We screen 12 crystals that contain tantalum for a density of states near the Fermi level of 0.60 states/eV per atom, within 0.03 states/eV per atom, calculating one candidate after another with LDA in Quantum ESPRESSO 7.5. Structural relaxation preceded these calculations and was done with r2SCAN. The mean atomic mass of each candidate is already known:

| candidate | structure | mean atomic mass (u) |
|---|---|---|
| Ti3TaAl2N2 | P3m1 | 50.8 |
| Ta3Mo2 | I4/mmm | 146.9 |
| TaNbC2 | P4/mmm | 74.5 |
| ZrTa3Al2C2 | P3m1 | 89.0 |
| HfTaC2 | P4/mmm | 95.9 |
| NaLiTa2S6 | Cmmm | 58.4 |
| TiTaSiC | R3m | 67.2 |
| Ti2Ta | Cmcm | 92.2 |
| HfTaSiC | R3m | 99.9 |
| TaV2N3 | R32 | 54.1 |
| Ta3Sb2 | R-3m | 157.3 |
| TaMo2Si5Ge | Cm | 65.1 |

The choice is guided by earlier results for crystals that contain tantalum: where the mean atomic mass is higher, the density of states near the Fermi level is mostly higher as well. The density of states near the Fermi level of Ti2Ta, the first candidate, comes out as 1.35 states/eV per atom. Too high, so we move to a lower mean atomic mass: TaV2N3, with 54.1 u, gives 0.13 states/eV per atom. Linear estimation from the last two results suggests a mean atomic mass near 68.8 u. Among the remaining crystals, TiTaSiC with 67.2 u is closest and gives 0.61 states/eV per atom. The result is within tolerance, and the search ends with this crystal after three runs.